## Search over biaxial strain in the (001) plane for a wanted density of AlAs (zinc blende)

What biaxial strain in the (001) plane brings the density of AlAs (zinc blende) to 3.742 g/cm³, within 0.005 g/cm³? This was settled by calculations with PBEsol, using GPAW. No runs can be made at settings other than -1.5, -0.75, 0, +0.75 and +1.5 %.

A value of 3.684 g/cm³ was obtained from the first run, at 0 %.

It is known that stretching a crystal usually lowers its density. With the current value too low, the search was therefore moved to −0.75 %, where 3.712 g/cm³ was found.

The last two runs, joined by a straight line, reach the target at about −1.55 %. The run at −1.5 %, the nearest available setting, gave 3.741 g/cm³.

The tolerance is met by this value, so the search was concluded.